The task: among 12 crystals that contain barium, find one with an elastic constant C12 of 112.49 GPa, within 4.00 GPa. Each candidate is calculated in turn with PBEsol in VASP 6.6.1. Below is the volume per atom of each candidate, taken from earlier calculations.

| candidate | structure | volume per atom (Å³) |
|---|---|---|
| BaNa4S2Cl2 | P4/mmm | 29.5 |
| BaSrZr2O6 | P4/mmm | 14.4 |
| BaCu2Se2 | I4/mmm | 20.6 |
| BaSrHf2O6 | Fm-3m | 14.1 |
| Ba2TiMoO6 | Fm-3m | 12.7 |
| Ba2AsCl | R-3m | 35.1 |
| Ba2PdWO6 | Fm-3m | 13.7 |
| Ba2AlSbO6 | Fm-3m | 12.5 |
| BaAsH | R3m | 25.0 |
| Ba2CaMoO6 | Fm-3m | 14.6 |
| BaNa2SiSe4 | I-42m | 27.4 |
| BaCa2Sb2 | P-3m1 | 37.6 |

A rule from earlier results applies to crystals that contain barium. Those with a larger volume per atom mostly have a lower elastic constant C12. So the volume per atom guides the choice. We start with BaSrHf2O6. The result is 81.86 GPa. Too low. We move to a smaller volume per atom and pick Ba2AlSbO6 (12.5 Å³). The result is 115.41 GPa. Close enough. This is the crystal with a result near 112.49 GPa, and no more candidates are needed.